The aim is to find which of 11 films that contain carbon has a minimum direct gap of 2.05 eV to within 0.10 eV. Candidates are taken one at a time and calculated with PBEsol in Quantum ESPRESSO. Earlier calculations provide the mean nearest-neighbour distance of every candidate, as summarized in the following table.

```
candidate       crystal structure    film  mean nearest-neighbour distance (Å)
TiC(110)              zinc blende  10.0 Å                                1.984
BaCO3(100)                   C2/m  10.1 Å                                1.558
NbSiC2(10-10)              P6_3mc   5.5 Å                                1.911
Sc2CO(11-20)                P-6m2   5.7 Å                                2.093
GeSnPbC(11-20)               P3m1   8.1 Å                                2.290
Rb2PdC2(11-20)              P-3m1   5.3 Å                                2.061
BaCSNCl(010)               P2_1/m   9.1 Å                                1.951
Sr2CN2Cl2(100)               C2/m   4.8 Å                                2.004
VAlC2(11-20)               P6_3mc   4.9 Å                                1.872
Ag2CO3(001)                P2_1/m   9.8 Å                                1.565
MgC2(001)                  I4/mmm  16.9 Å                                1.571
```

In films that contain carbon, as earlier results show, the minimum direct gap mostly decreases as the mean nearest-neighbour distance becomes larger. This served as our guide in the search. The search begins with Sc2CO(11-20). Its minimum direct gap is 0.31 eV. Too low, so we move to a smaller mean nearest-neighbour distance. The candidate VAlC2(11-20) has 1.872 Å and gives 0.50 eV. The last result falls short, so we go to MgC2(001), where the mean nearest-neighbour distance is smaller (1.571 Å). The calculation gives 2.07 eV. This crystal is the one the search was after. Finding it took three runs in total.